Exercise: which of 12 films with (11-20) faces that contain carbon has an ionisation energy of 5.55 eV, within 0.05 eV? The ionisation energy is calculated with HSE06 in VASP, one candidate at a time. The crystal structures were relaxed beforehand with PBEsol. From earlier calculations, each candidate has a known band gap. The table gives them.

| candidate | crystal structure | film | band gap (eV) |
|---|---|---|---|
| SiSnC(11-20) | P3m1 | 3.6 Å | 1.767 |
| In2CS(11-20) | P3m1 | 7.6 Å | 1.177 |
| TiSi3C4(11-20) | P3m1 | 6.3 Å | 1.879 |
| SrMg4PbC2O2(11-20) | – | 8 Å, Pb at the surface | 1.123 |
| Al2CS(11-20) | R3m | 6.9 Å | 1.913 |
| Ga2CS(11-20) | R3m | 10.5 Å | 1.868 |
| CsRb3CuIrC4(11-20) | P3m1 | 5.5 Å | 0.500 |
| VGaC2(11-20) | P6_3mc | 5.0 Å | 1.014 |
| ZnSiCS(11-20) | R3m | 9.9 Å | 1.898 |
| Si3SnC4(11-20) | P3m1 | 8.0 Å | 1.282 |
| KCaCO3F(11-20) | – | 8 Å, O at the surface | 5.480 |
| TiSiC2(11-20) | R3m | 7.9 Å | 1.463 |

For films with (11-20) faces that contain carbon, earlier results link the two properties: a larger band gap mostly comes with a higher ionisation energy. This tells us which candidate to try.

The first candidate is In2CS(11-20). Its ionisation energy comes out as 5.27 eV. Too low. We move to a larger band gap and choose Si3SnC4(11-20) (1.282 eV). This gives 5.52 eV. So this is the crystal we wanted. The search took two runs.